Target: a volume per atom of 11.58 Å³ for PtO2 (CdI2 type), within 0.01 Å³, to be reached by adjusting the biaxial strain in the (0001) plane. Runs use PET-MAD-S 1.6+D3(BJ) in UPET. Possible settings: 0, +1.2, +2.4 and +3.6 % only.

Starting at 0 %: 11.45 Å³. Current result too low, and stretching a crystal usually gives it more volume, so the search moves to +2.4 %. Result: 11.58 Å³. This is within the tolerance, so the search ends.